Among 8 crystals of space group P-42m, we look for a mean nearest-neighbour distance of 2.080 Å, to within 0.020 Å, running PET-OMat-S in UPET 0.3.1 for one candidate after another.

For guidance, the known mean atomic mass of each candidate appears in the following table.

\begin{tabular}{lr}
\hline
candidate & mean atomic mass (u) \\
\hline
Co8GeN & 55.8 \\
ZnGa6SiN8 & 39.0 \\
Cu2AuAsS4 & 65.9 \\
Cu2HgI4 & 119.3 \\
MgZn5As4 & 65.1 \\
AlIn7As8 & 89.4 \\
Ga4As2PN & 59.2 \\
ZnCdCu4Sn2S8 & 57.9 \\
\hline
\end{tabular}

Earlier results for crystals of space group P-42m show that those with a higher mean atomic mass mostly have a larger mean nearest-neighbour distance. This guides the choice.

Starting with Ga4As2PN gives 2.214 Å. With the value too high, ZnGa6SiN8 is tried next for its lower mean atomic mass of 39.0 u. Result: 1.888 Å. Linear estimate: a mean atomic mass near 50.9 u. The closest remaining candidate is Co8GeN at 55.8 u, which yields 2.076 Å. With a result matching 2.080 Å, this crystal is the one looked for. It took three runs.